The task in this exercise is to find the pressure that brings the density of Cu3Au (Cu3Au type) to 12.8 g/cm³, to within 0.1 g/cm³, using PBEsol as implemented in GPAW 26.7.0. Calculations are available only at the following settings: 0, 5, 10, 15 and 20 GPa.

Starting at 0 GPa, the calculation yields 12.4 g/cm³.

So far the result is too low. We know that pressure raises the density. Following that, the next run uses 5 GPa and yields 12.8 g/cm³.

Since this result is within the tolerance of the target, no further run is needed.